The task is to find the biaxial strain in its plane at which GeSb2Te4 (single layer) has a mean nearest-neighbour distance of 2.9883 Å, within 0.0004 Å. Calculations with CHGNet 0.3.0 in the chgnet package provide the answer. For this task, you pick your runs from 0, +1, +2 and +3 % and from nothing else.

The search begins at 0 %, which gives 2.9822 Å. So far the result is too low. We know that stretching a crystal usually moves its atoms apart. This tells us which side to search, and the next run uses +2 %, which gives 2.9882 Å. This lies within the tolerance, so the search stops.